Share of Sb replaced by As needed for a given volume per atom in ScSbTeSe2 (R3m)

Which share of Sb replaced by As gives ScSbTeSe2 (R3m) a volume per atom of 24.6 Å³, to within 0.1 Å³? PBE+D3(BJ) runs in VASP settle this. Only the settings 0, 25, 50, 75 and 100 % are available for runs.

Starting at 25 %, the result is 25.7 Å³. Since the value is too high and the direction is not yet known, the next run is at 0 %. It gives 26.2 Å³. Drawing a straight line through the last two results puts the target near 80 %. The run at 75 %, the nearest setting, gives 24.6 Å³. That is within the tolerance. The search stops here, after three runs.